Calculations with PBE in CP2K are used, one candidate at a time, to find which of 16 crystals that contain copper has a longitudinal speed of sound of 3.875 km/s to within 0.100 km/s.

The table below lists the volume per atom of each candidate, taken from earlier calculations.

```
candidate     structure  volume per atom (Å³)
ScInCu2O4         P-3m1                13.776
YInCu2          Heusler                18.556
AlInCu2            P2/m                16.419
CuAuSnBi           P3m1                23.260
Al2CuRh          P4/mmm                13.531
LuYCu2          Heusler                20.448
CuIr            WC type                13.572
AlCoCu             Pmmm                14.324
Al2CuIr          P4/mmm                13.553
RbKCu2F6          Fm-3m                14.032
AlCuRh             Pmmm                16.407
AlCuIr             Pmmm                16.609
YCu           CsCl type                21.207
CuI         zinc blende                28.889
Al2CoCu         Heusler                12.408
AlGaCu     half-Heusler                16.295
```

For crystals that contain copper, earlier results indicate that a larger volume per atom usually comes with a lower longitudinal speed of sound. The search uses this as a guide.

1. With Al2CoCu as the first candidate, the result is 6.291 km/s.
2. To bring the value down, the next candidate is CuAuSnBi, whose volume per atom is larger at 23.260 Å³. The result is 3.135 km/s.
3. The last two results, joined by a straight line, point to a volume per atom of about 20.715 Å³. With 20.448 Å³, LuYCu2 comes closest of the remaining candidates. Its result is 3.943 km/s.

With this result inside the tolerance, the search among crystals ends after three runs.